## Crystals of two elements screened for a target volume per atom

A crystal with a volume per atom of 17.75 Å³ (tolerance 1.00 Å³) is sought among 16 crystals of two elements. Each candidate is calculated in turn, using PBE in VASP.

Candidates and their mean atomic masses, known in advance:

| candidate | mean atomic mass (u) |
|---|---|
| SnTe2 (Cmmm) | 124.64 |
| CuRu4 (P-3m1) | 93.57 |
| CuO (C2/c) | 39.77 |
| Al2Te (antifluorite) | 60.52 |
| MoS2 (Cmcm) | 53.36 |
| Si15C7 (P1) | 22.97 |
| Ta3I (Cu3Au type) | 167.44 |
| ZrH2 (P4/mmm) | 31.08 |
| Be2Se3 (P-6m2) | 50.99 |
| Bi4F (P-43m) | 170.98 |
| PdCl (CsCl type) | 70.94 |
| Si4C (P6_3/mmc) | 24.87 |
| ZrH5 (P-3m1) | 16.04 |
| Pt9Rh7 (P1) | 154.76 |
| Be3I2 (R-3c) | 56.17 |
| Sr3Te (Cu3Au type) | 97.62 |

For crystals of two elements, a higher mean atomic mass has mostly been found together with a larger volume per atom in earlier results. The next candidate was selected on this basis.

For Sr3Te, taken first, the volume per atom is found to be 41.37 Å³. The value exceeds the target. A lower mean atomic mass is chosen, that of ZrH5 (16.04 u), giving 11.57 Å³. From a straight line through the latest two points, a mean atomic mass of about 32.96 u is expected. ZrH2 (31.08 u) is calculated next: 9.40 Å³. Contrary to expectation, ZrH2 lies further from the target. So the mean atomic mass alone does not decide the outcome, and the search goes on. Since the result is too low, PdCl follows, its mean atomic mass being higher at 70.94 u. It gives 17.08 Å³. With this result the search ends, since this crystal is the one being looked for.